The question taken up next concerns Ta2O5 (Cmmm): which share of Ta replaced by Mo gives it a lattice parameter b of 13.0852 Å, to within 0.0050 Å? It is settled by calculations with PET-OMat-S in UPET. Calculations are available at 0, 8.33, 12.5 and 25 % and at no other settings.

At 8.33 %, the starting point, the result is 13.1319 Å.

Because one result cannot indicate the direction, and this one lies above the target, a second point at 0 % is calculated. It comes out at 13.1667 Å.

A linear estimate from the last two results puts the target near 19.5 %. The closest setting that can be used is 25 %, where the result is 13.0688 Å.

With the target between the values at 8.33 % and 25 %, the next setting is 12.5 %, lying between these two. The result is 13.0823 Å.

With this result inside the tolerance, the search stops here, having taken four runs.